Finding the strain along [001] under uniaxial stress that sets the transverse strain of Al2Au (antifluorite)

We look for the strain along [001] under uniaxial stress at which Al2Au (antifluorite) has a transverse strain of 0.57 %, within 0.06 %. The runs use PBEsol in VASP 6.6.1. We can only run the calculations at -1.5, -0.75, +0.75 and +1.5 %.

First run: +1.5 %, giving -0.59 %. The value so far is too low. Since a crystal that is stretched in one direction usually shrinks across it, the next setting is +0.75 %. It gives -0.29 %. The linear estimate is about -1.40 %. We use -1.5 %, the nearest setting, and obtain 0.58 %. This lies within the tolerance of the target. The search took three runs.